The task is to find, among 9 crystals that contain sodium, a crystal with a formation energy of -1.33 eV/atom give or take 0.07 eV/atom. We work through the candidates one by one, using r2SCAN in the unnamed code.

Earlier calculations provide the volume per atom of every candidate, as listed here.

| candidate | structure | volume per atom (Å³) |
|---|---|---|
| Na4HgP2 | R-3m | 26.1 |
| Na2TaNbO6 | R-3 | 11.8 |
| Cs3KNa4Se4 | P-43m | 38.4 |
| Na2CuPS4 | I-4 | 20.9 |
| Na2MoO4 | spinel | 13.3 |
| Na3InSe2 | Pmmm | 31.5 |
| NaBiO2 | R-3m | 15.0 |
| Na4HgSb2 | R-3m | 33.7 |
| Na4HgAs2 | R-3m | 28.1 |

Earlier results for crystals that contain sodium show that those with a larger volume per atom mostly have a higher formation energy as well. We use this to guide the choice among the candidates.

Starting with Na4HgP2, we find a formation energy of -0.47 eV/atom. The result is above the target. We therefore move to a smaller volume per atom and try NaBiO2 (15.0 Å³), which gives -1.36 eV/atom. This is the crystal that meets the target, found after two runs.